This section identifies which of 13 crystals that contain lead has a volume per atom of 22.6 Å³, within 1.0 Å³. The volume per atom is calculated for one candidate at a time with PBEsol in GPAW 26.7.0. The mean atomic mass of each candidate is already known and is listed below.

| candidate | structure | mean atomic mass (u) |
|---|---|---|
| BaSrPb2HF7 | Amm2 | 64 |
| Sn2PbTe2Se | P3m1 | 130 |
| TlPbBr3 | I4/mcm | 130 |
| GeSnPb6 | Amm2 | 179 |
| CsPbI3 | Amm2 | 144 |
| Ba2SnPbO6 | Fm-3m | 70 |
| ScAlSnPbO6 | R3 | 49 |
| HgPb | WC type | 204 |
| GePbP2 | I-42d | 85 |
| SnPb4Te3S2 | C2/m | 139 |
| Cs2SnPbI6 | P4/m | 135 |
| Sr2CaPbO | P4/mmm | 88 |
| CdPb2Te2S | P-3m1 | 136 |

Earlier results for crystals that contain lead show that those with a higher mean atomic mass mostly have a larger volume per atom. This trend guides the choice of candidates.

For the first candidate, Sr2CaPbO, the calculation gives 25.4 Å³. A result above the target calls for a crystal with a lower mean atomic mass. The next candidate, GePbP2 (85 u), gives 23.0 Å³. This crystal is therefore the one sought, and the search ends.